For ZnCu (CsCl type), we look for the pressure that brings the density to 8.502 g/cm³, to within 0.040 g/cm³, using MACE-MPA-0 calculations in MACE 0.3.16. Runs can be done only at 0, 4, 8 and 12 GPa, and at no other settings.

We start at 8 GPa, which gives 8.741 g/cm³. So far the result is too high, and pressure raises the density. That points to 0 GPa, and the run there gives 8.226 g/cm³. A linear estimate from the last two runs points to about 4.3 GPa. The closest setting we can use is 4 GPa, and it gives 8.500 g/cm³. The run at 4 GPa gives 8.500 g/cm³ and meets the target. The search took three runs in total.